# Search over pressure for a chosen phonon-limited electron mobility at 300 K of BN (zinc blende)

At which pressure does the phonon-limited electron mobility at 300 K of BN (zinc blende) come to 1199 cm²/(V s), within 7 cm²/(V s)? The search answers this with PBEsol calculations in Quantum ESPRESSO. Mobilities combine HSE06 bands (VASP) with GGA electron–phonon couplings (Quantum ESPRESSO). Calculations are available only at 0, 2, 4 and 6 GPa.

The search starts at 0 GPa. The result is 1147 cm²/(V s). A value that is too low came from the first run. That run used a setting at the end of the range. The remaining candidates all lie on one side. 2 GPa comes next. The result is 1197 cm²/(V s). The tolerance is met. The search took two runs in total.